## Locating a target quasiparticle mass enhancement among crystals of three elements

Suppose we need a crystal with a quasiparticle mass enhancement of 1.1, within 0.1, from a set of 10 crystals of three elements. Calculations with PBEsol+DMFT in w2dynamics are done for one candidate after another. The crystal structures had been relaxed beforehand with rVV10. The calculations assume a paramagnet at 600 K. Earlier calculations provide the maximum lasting d-shell moment of each candidate, and we list these values here.

```
candidate  structure  max. lasting moment of a d shell (μB)
NbPt2S6         C2/m                                    0.5
TiVS4          P-3m1                                    0.6
Ti3Te5Se          R3                                    0.1
HfVSe4         P-3m1                                    1.1
CrCo2S4        P-42m                                    0.7
HfVS4          P-3m1                                    0.9
ZrVS4          P-3m1                                    0.9
Ga2CuS4        P-3m1                                    0.1
VSnS4          P-3m1                                    1.0
VPt2S6          C2/m                                    1.1
```

For crystals of three elements, a larger maximum lasting d-shell moment mostly goes with a larger quasiparticle mass enhancement, as earlier results show. We use this to choose among the candidates.

The first candidate is CrCo2S4, and its quasiparticle mass enhancement comes out as 1.7.

This is too high, so we turn to a crystal with a smaller maximum lasting d-shell moment: Ti3Te5Se, with 0.1 μB. It gives 1.2.

The result agrees with 1.1 within the tolerance, so this is the crystal that was sought.